## Looking for the right minimum direct gap among crystals of space group I4/mmm

In this exercise, we search 14 crystals of space group I4/mmm for one with a minimum direct gap of 0.7 eV, to within 0.1 eV. Each candidate is calculated separately with r2SCAN in GPAW.

Each candidate comes with a known mean atomic mass, shown in this table.

| candidate | mean atomic mass (u) |
|---|---|
| CsAuBr3 | 113.92 |
| Ta2O5 | 63.13 |
| BaC2 | 53.78 |
| Ca2ZnAs2 | 59.08 |
| InS | 73.44 |
| Hf2N2O | 80.20 |
| Ba2ZrO4 | 61.41 |
| Sr2PbO4 | 63.78 |
| RbAgO | 69.78 |
| Mg4CBr4 | 47.65 |
| Pb3Te2S | 151.48 |
| K2PdH4 | 26.95 |
| Ag4WO4 | 75.48 |
| CaC2 | 21.37 |

Among crystals of space group I4/mmm, earlier results show the minimum direct gap mostly falling as the mean atomic mass rises: a higher mean atomic mass usually means a smaller minimum direct gap. This guides the search.

We start with Hf2N2O. Its minimum direct gap is 2.7 eV.

We need a lower result, which points to a higher mean atomic mass. Pb3Te2S, with 151.48 u, gives 0.5 eV.

The result is below the target. We therefore pick a crystal with a lower mean atomic mass, CsAuBr3 (113.92 u), and get 0.7 eV.

That meets the target of 0.7 eV within the tolerance, so this is the crystal we wanted.